# ZrSiC2 (Cm): setting the volume per atom by adjusting the strain along [001] under uniaxial stress

You wanted to know what strain along [001] under uniaxial stress brings the volume per atom of ZrSiC2 (Cm) to 12.223 Å³, give or take 0.010 Å³. I ran PET-MAD-S 1.6 calculations in UPET to find out. We can run at -3, -2, -1 and 0 %, but not at anything in between or beyond those.

At -2 %, the starting point, the result was 12.053 Å³. Because stretching a crystal usually gives it more volume, a value that is too low tells you which side of the range to search. I therefore went to 0 % and got 12.218 Å³. That falls within the tolerance, so no further runs were needed.